I wanted to find the biaxial strain in the (0001) plane at which Al5In2Sb2As5 (R3m) has a minimum direct gap of 0.268 eV (tolerance 0.007 eV), so I ran VASP 6.6.1 with PBE at several settings. The settings available to me are -2, -1, 0, +1 and +2 %, and nothing in between.

At -1 %, the first result was 0.300 eV.
Since the value was too high and one run says nothing about the direction, I checked 0 % too and found 0.270 eV.
This meets the target of 0.268 eV within the tolerance, and I ended the search after two runs.